The task is to find the pressure at which Ti4AlSiC2 (Pm) has a lattice parameter a of 4.573 Å, within 0.007 Å. The calculations are carried out with PBEsol in Quantum ESPRESSO. The set of available settings is limited to 0, 5, 10, 15 and 20 GPa.

We start at 10 GPa, which gives 4.640 Å. The value so far is too high. Since pressure usually shortens the lattice parameters, the next setting should be 15 GPa, which gives 4.605 Å. A linear estimate from the last two runs puts the target at about 19.6 GPa. The nearest setting we can use is 20 GPa, giving 4.573 Å. As this falls within the tolerance, we stop the search, having made three runs in total.